## Matching a target density within a set of crystals that contain nickel

Which of 12 crystals that contain nickel has a density of 15.693 g/cm³, within 0.300 g/cm³? We calculate the density one candidate at a time with BLYP in SIESTA 5.4.2. The table below gives the known mean atomic mass of each candidate.

```
candidate           mean atomic mass (u)
NiSi (CsCl type)                   43.39
Ta2Ni (I4/mcm)                    140.20
NiCu (P4/mmm)                      61.12
ZnNi3N (Pm-3m)                     51.09
MnCoNiPt (Pmmm)                    91.91
NiSi (P2_13)                       43.39
Ta4NiPt (I422)                    162.93
NiSi (zinc blende)                 43.39
TiAlNiCu (F-43m)                   49.27
FeCoNiPt (Pmmm)                    92.14
SrTiNi2Sb2 (R3m)                   82.73
CoNiIrSi6 (I4mm)                   53.15
```

We let earlier results for crystals that contain nickel guide the choice. In those, the ones with a higher mean atomic mass mostly have a higher density.

We start with SrTiNi2Sb2, whose density comes out as 6.082 g/cm³. With the result below the target, the next choice is Ta4NiPt, which has a higher mean atomic mass of 162.93 u. Its result is 15.573 g/cm³. This is close enough, so the search ends with this crystal after two runs.